## Adjustment of the volume per atom of PbClF (P4/nmm) through the pressure

The question addressed here is which pressure yields a volume per atom of 19.172 Å³ for PbClF (P4/nmm), within 0.060 Å³. It is answered by r2SCAN calculations in VASP. The set of settings for which runs are possible is limited to 0, 1, 2 and 4 GPa.

The search is started at 0 GPa, which yields 20.381 Å³. It is known that pressure lowers the volume per atom. With the value so far too high, 1 GPa was therefore calculated next, giving 20.036 Å³. The straight line through the two latest values crosses the target at roughly 3.5 GPa. Accordingly, 4 GPa is chosen as the nearest available setting, and 19.186 Å³ is obtained. The target value, 19.172 Å³, is thus reached within the tolerance, and the search was stopped.